The aim here is to find the share of As replaced by Sb at which the density of GaAs (zinc blende) reaches 5.07 g/cm³, within 0.01 g/cm³. The calculations use PBE in the unnamed code. The settings available for the runs were 0, 25, 50 and 75 %, and no others.

Our first run is at 75 %, and it comes out at 5.26 g/cm³.

With the first run at an extreme setting and its value too high, every remaining setting lies on one side of it. Of these, we take 25 % next, and it gives 5.14 g/cm³.

Still short of the target after a step in the right direction, we move on to 0 % and get 5.07 g/cm³.

The result is within the tolerance, so the search is complete after three runs in total.